# The bulk modulus of crystals of space group P-6m2 that contain cobalt: finding a match to a target

The target is a bulk modulus of 171 GPa, within 3 GPa, among 14 crystals of space group P-6m2 that contain cobalt. Each candidate is calculated separately with PET-OMat-S in UPET. Earlier calculations supply the following values of volume per atom:

| candidate | volume per atom (Å³) |
|---|---|
| Co5Cu3 | 11.2 |
| InCo3NiCu3 | 12.5 |
| In2CoNiCu2 | 14.6 |
| CoCu6Pt | 12.3 |
| AlCo6W | 11.4 |
| Co6AgIr | 12.2 |
| FeCo2Ni | 10.8 |
| Mn2CoNiSi2 | 11.4 |
| ZrVCo6Ge5 | 13.1 |
| Al6CoRh | 14.9 |
| Co3Cu | 11.1 |
| TaCo6W | 11.8 |
| Co2SeS | 13.7 |
| Mn2Fe9Co | 10.2 |

Among crystals of space group P-6m2 that contain cobalt, a larger volume per atom mostly goes with lower values of bulk modulus, according to earlier results. The search uses this.

The search starts with In2CoNiCu2: 118 GPa. Too low. Moving to a smaller volume per atom, the next candidate is InCo3NiCu3 (12.5 Å³), which yields 146 GPa. A linear estimate from the last two results points to a volume per atom of about 10.6 Å³. The nearest remaining candidate is FeCo2Ni, at 10.8 Å³, which gives 150 GPa. The value is too low, so Mn2Fe9Co is tried next for its smaller volume per atom of 10.2 Å³. It gives 171 GPa. That meets the target of 171 GPa, and the search stops after four runs.